Searching crystals that contain arsenic for a given density

Among 14 crystals that contain arsenic, I searched for a density of 5.93 g/cm³ within 0.20 g/cm³, running PBE+D3(BJ) in VASP 6.6.1 for one candidate at a time. For guidance, the known mean atomic mass of every candidate is listed below.

| candidate | structure | mean atomic mass (u) |
|---|---|---|
| LaRuAsO | P4/nmm | 82.73 |
| Zr2BAs3 | P3m1 | 69.67 |
| PtAs2 | Pa-3 | 114.97 |
| GaAs | Amm2 | 72.32 |
| TiAs | P6_3/mmc | 61.39 |
| TiAs | P4/mmm | 61.39 |
| Rb2As | I4/mmm | 81.95 |
| SrPd2As2 | I4/mmm | 90.06 |
| SbAs | R3m | 98.34 |
| BaMgAsF | P4/nmm | 63.89 |
| SnAs2Se2 | P-3m1 | 85.30 |
| InAs | zinc blende | 94.87 |
| As2Se | I4_1/amd | 76.27 |
| In3As | P4mm | 104.85 |

Previous results for crystals that contain arsenic say that a higher mean atomic mass mostly means a higher density, at least within this group. The search relies on that. The calculated density of BaMgAsF, the first candidate, is 4.62 g/cm³. Too low, so next a crystal with a higher mean atomic mass: As2Se (76.27 u), which gives 5.99 g/cm³. That is close enough to 5.93 g/cm³ to be within the tolerance, so this crystal is the one sought.